This section finds the pressure that gives B2PN (P3m1) a density of 3.004 g/cm³, within 0.010 g/cm³. All runs used r2SCAN+D3(BJ) as implemented in VASP. Only 0, 1.5, 3 and 6 GPa are available as settings for the runs.

The run at 0 GPa gives 2.761 g/cm³. It is known that pressure raises the density. The result so far was too low, so the next setting was 3 GPa. This gave 2.901 g/cm³. The linear estimate is 5.2 GPa. The nearest setting we can use is 6 GPa. It gives 2.998 g/cm³. This is within the tolerance, and the search ends.